**A survey of zirconium vacancies for a prescribed defect formation energy**

To find a crystal with a defect formation energy of 7.19 eV, within 0.10 eV, among 10 zirconium vacancies, the candidates are calculated successively with rev-vdW-DF2 in VASP 6.6.1.

The candidates, together with their maximum shifts of a host atom from earlier calculations, are listed below.

| candidate | crystal structure | defect | max. shift of a host atom (Å) |
|---|---|---|---|
| Zr2HfSe3S3 | P3m1 | Zr vacancy (site 1 of 2), cell of 35 atoms | 1.1 |
| ZrTiSeS3 | P3m1 | Zr vacancy, cell of 23 atoms | 0.9 |
| ZrCl3 | P6_3/mcm | Zr vacancy, cell of 23 atoms | 0.4 |
| Zr2HfS6 | P-3m1 | Zr vacancy, cell of 35 atoms | 1.2 |
| ZrC | R3m | Zr vacancy (site 2 of 2), cell of 27 atoms | 0.2 |
| ZrHfS4 | P-3m1 | Zr vacancy, cell of 23 atoms | 1.3 |
| ZrHfTe2S2 | Pm | Zr vacancy, cell of 23 atoms | 0.1 |
| ZrHfSe4 | P-3m1 | Zr vacancy, +1.5% biaxial strain in the (0001) plane, cell of 23 atoms | 0.8 |
| ZrPbTe3 | R3m | Zr vacancy, cell of 34 atoms | 0.1 |
| ZrTiSe2S2 | P-3m1 | Zr vacancy, cell of 23 atoms | 0.1 |

For zirconium vacancies, earlier results suggest that a larger maximum shift of a host atom usually accompanies a higher defect formation energy, and the candidates are chosen with this in mind.

1. The first candidate is the Zr vacancy in ZrCl3, for which the defect formation energy comes out as -6.52 eV.
2. The result lies below the target. A candidate with a larger maximum shift of a host atom is therefore selected, namely the Zr vacancy in ZrHfS4, at 1.3 Å, and its calculation yields 7.30 eV.
3. Drawing a straight line through the two most recent results, the target corresponds to a maximum shift of a host atom of approximately 1.3 Å. The closest remaining candidate is the Zr vacancy in Zr2HfS6, at 1.2 Å, which gives 7.25 eV.

This crystal thus satisfies the criterion, and the search ends here.